I looked for the biaxial strain in the (010) plane that brings the minimum direct gap of TaCu3As2I2 (Cmm2) to 0.75 eV, within 0.01 eV, using PBEsol in VASP 6.6.1. The calculations can only be done at -1.5, -0.75, 0, +0.75 and +1.5 %. Any answer has to come from that set.

First run: -1.5 %, giving 0.66 eV.

That first value was too low, and because it came from the setting at the edge of the range, there's just one direction left to try. 0 % came next and gave 0.82 eV.

The linear estimate from the last two runs is about -0.66 %. I used the nearest available setting, -0.75 %, and got 0.75 eV.

That sits within the tolerance of the target, so no further runs are needed. Total: three runs.